Target: effective electron mass of 0.09 mₑ ± 0.02 mₑ among 8 crystals of three elements. Candidates are calculated one by one with WC in SIESTA 5.4.2. The calculations used structures previously relaxed with r2SCAN.

From earlier calculations, the band gap of each candidate is known:

| candidate | structure | band gap (eV) |
|---|---|---|
| ZrHf3O8 | P-42m | 4.328 |
| Na3GaF6 | Fm-3m | 5.647 |
| Na3InF6 | Fm-3m | 4.927 |
| Mg4ZnO5 | C2/m | 3.595 |
| HfSn3O8 | C222 | 2.300 |
| Zn5Te3Se2 | Cm | 1.106 |
| Si5GeP8 | Cc | 0.470 |
| Zn4TeSe3 | P3m1 | 0.576 |

Among crystals of three elements, a larger band gap has mostly gone with a larger effective electron mass in earlier results. The search uses this to pick candidates.

The search starts at Mg4ZnO5, which gives an effective electron mass of 0.32 mₑ. To bring the value down, Zn5Te3Se2 is chosen for its smaller band gap (1.106 eV). Result: 0.09 mₑ. This crystal is the one that was looked for, and the search ends.